Calculations with EAM in LAMMPS were used to determine the biaxial strain in the (001) plane at which the volume per atom of Pd5Pt3 (Cmm2) reaches 14.806 Å³, within 0.020 Å³. No settings other than -1, 0, +1 and +2 % were considered in the calculations.

The search is started at -1 %, where 14.568 Å³ is obtained. The next run used +1 %, which gave 14.796 Å³. This setting was chosen on the side indicated by physics, since stretching a crystal usually gives it more volume and the preceding value was too low. The deviation from the target is within the tolerance. The search was therefore closed.